The goal is the share of Hf replaced by Zr that brings the mean nearest-neighbour distance of HfN (rock salt) to 2.290 Å, with a tolerance of 0.002 Å. The runs use PBE in VASP. The available runs cover 0, 25, 50, 75 and 100 % and no other settings.

Starting at 100 %, the calculation gives 2.298 Å.

The first run uses a setting at the end of the available range and gives a value that is too high. Only settings on one side remain, so the next run uses 75 %, which gives 2.291 Å.

This lies within the tolerance of the target, so the search ends here.